This entry finds the biaxial strain in the (11-20) plane at which the product of resistivity and mean free path of NiAs (NiAs type) reaches 8.403 ×10⁻¹⁶ Ω m², within 0.020 ×10⁻¹⁶ Ω m². Calculations with PBEsol in the unnamed code supply each value. Runs are possible at -1, 0, +1 and +2 % only.

Starting at −1 %, the calculation gives 7.906 ×10⁻¹⁶ Ω m². The first result, from a setting at the end of the range, lies below the target. The remaining settings all lie on one side, and the search picks +1 % from them. This run returns 8.177 ×10⁻¹⁶ Ω m². A linear estimate from the last two runs puts the target near +2.7 %. The run at +2 %, the closest setting available, gives 8.397 ×10⁻¹⁶ Ω m². This meets the target: +2 % gives 8.397 ×10⁻¹⁶ Ω m², after three runs.